The share of Zn replaced by Mg that gives LiZnAs (half-Heusler) a chosen volume per atom

For LiZnAs (half-Heusler), the volume per atom depends on share of Zn replaced by Mg. The aim is a value of 18.811 Å³, within 0.100 Å³. The calculations are done with PET-OMAD-S in UPET. The settings at which a calculation may be performed are restricted to 0, 25, 50, 75 and 100 %.

Start at 0 %. The result is 16.930 Å³.
The first value was too low. It came from a setting at the end of the range. Every other setting lies on the same side. We try 25 % and get 17.564 Å³.
The last two runs give a straight line. That line hits the target at roughly 74 %. So the next run is at 75 %. It yields 18.799 Å³.
This is within the tolerance. The search ends here.